The question is which of 12 hafnium-doped crystals has a maximum gap near the Fermi level of 3.456 eV, within 0.100 eV. I calculated candidates one at a time using HSE06 in the unnamed plane-wave code.

The table below gives the distance to the site's neighbours of each candidate, taken from earlier calculations.

| candidate | crystal structure | defect | mean distance to neighbours (Å) |
|---|---|---|---|
| YVO4 | I4_1/a | Hf-doped, cell of 24 atoms | 1.97 |
| LaVO4 | P2_1/c | Hf-doped, cell of 24 atoms | 1.98 |
| Sc2Se3 | R-3 | Hf-doped, cell of 40 atoms | 2.70 |
| MgBi2O6 | P4_2/mnm | Hf-doped, cell of 36 atoms | 2.08 |
| InAs | zinc blende | Hf-doped, cell of 54 atoms | 2.61 |
| Cu2ZnSnS4 | I-42m | Hf-doped, cell of 32 atoms | 2.41 |
| CaF2 | fluorite | Hf-doped, cell of 24 atoms | 2.35 |
| YP5 | P2_1/m | Hf-doped, cell of 36 atoms | 2.83 |
| ScVO4 | I4_1/amd | Hf-doped, cell of 48 atoms | 1.93 |
| CaTa4O11 | P6_322 | Hf-doped, cell of 32 atoms | 2.07 |
| TiO2 | Pnma | Hf-doped, cell of 24 atoms | 2.06 |
| Ga2O3 | C2/m | Hf-doped, cell of 30 atoms | 2.09 |

The choice follows a trend seen earlier among hafnium-doped crystals, where a larger distance to the site's neighbours mostly goes with a smaller maximum gap near the Fermi level. I started with Hf-doped MgBi2O6, which gives 1.372 eV. Below the target, so I went to a smaller distance to the site's neighbours. Hf-doped ScVO4 (1.93 Å) gives 3.717 eV. From a linear estimate over the last two runs, the distance to the site's neighbours should be about 1.95 Å. The closest remaining candidate is Hf-doped YVO4 at 1.97 Å, which gives 3.397 eV. This is the crystal I was looking for, so the search ends here.